The question here is which thickness of a film with (11-20) faces brings the mean nearest-neighbour distance of Nb3CN2 (P-6m2) to 2.112 Å, within 0.002 Å. I ran PBE in Quantum ESPRESSO to find it. The available runs cover 4.5, 6, 7.5 and 9 Å and nothing in between.

At 9 Å the result is 2.151 Å. My first run used a setting at one end of the available range, and the value came out too high. That left only the settings on one side. I ran 6 Å next, and it gave 2.111 Å. That is within the tolerance, so I ended the search here after two runs.